Runs with PBE+D3(BJ) in GPAW 26.7.0 are made on 10 crystals that contain arsenic, one candidate at a time, to find one with a band gap of 1.29 eV to within 0.05 eV. These runs used structures relaxed previously with PBEsol. Below, for each candidate, is its mean atomic mass, which is known beforehand.

| candidate | structure | mean atomic mass (u) |
|---|---|---|
| AlGaIn6As8 | Pm | 87 |
| Ga5As2P3 | Cm | 59 |
| Al5As2P3 | Cm | 38 |
| AlGa4InAs2P4 | Cm | 58 |
| Ga2AsP | I-42d | 61 |
| MgGeAs2 | Pna2_1 | 62 |
| In4AsN3 | P-43m | 72 |
| AlGa5As3PN2 | Pm | 55 |
| Ga2InAs2P | Imm2 | 73 |
| In5As2P3 | Cm | 82 |

For crystals that contain arsenic, earlier data show a smaller band gap mostly accompanying a higher mean atomic mass. That trend informs which candidate comes next.

The calculation for AlGaIn6As8, the first candidate, gives 0.00 eV. Too low. Moving to a lower mean atomic mass, we try AlGa4InAs2P4 (58 u), which gives 1.30 eV. This crystal meets the target of 1.29 eV, so no further candidates need checking.